Finding a crystal with a chosen minimum direct gap among crystals that contain phosphorus

Which of 13 crystals that contain phosphorus has a minimum direct gap of 0.44 eV, within 0.05 eV? To answer this, the minimum direct gap is calculated for one candidate at a time with LDA in GPAW. The geometries were taken from an earlier relaxation with PBE. The table below gives the known mean atomic mass of each candidate.

| candidate | structure | mean atomic mass (u) |
|---|---|---|
| CuP2 | P2_1/c | 41.83 |
| LiP5 | Pna2_1 | 26.97 |
| Al6As3P2N | P31m | 38.55 |
| AlGa5As5P | Pm | 65.10 |
| Al2GaAs2P | P3m1 | 50.75 |
| Al3Ga2As2P3 | Imm2 | 46.32 |
| AlP | zinc blende | 28.98 |
| Al5P4N | Imm2 | 27.28 |
| GaIn2P3 | Imm2 | 65.38 |
| LiBeP | P4/nmm | 15.64 |
| Al4Sb2AsP | Pm | 57.17 |
| InP | zinc blende | 72.90 |
| Al3GaSbAs2P | Amm2 | 56.66 |

The choice is guided by earlier results for crystals that contain phosphorus: within that group, those with a higher mean atomic mass mostly show a smaller minimum direct gap.

First, Al3GaSbAs2P is calculated, giving a minimum direct gap of 0.56 eV. This is too high, so the next candidate has a higher mean atomic mass: Al4Sb2AsP, with 57.17 u. It gives 0.76 eV. This goes against the rule of thumb: Al4Sb2AsP lies further from the target, showing that mean atomic mass is not the whole story. The search goes on. Since the result exceeds the target, GaIn2P3 is chosen next for its higher mean atomic mass of 65.38 u. Its value is 0.46 eV. This is the crystal sought, as its value is close enough to 0.44 eV.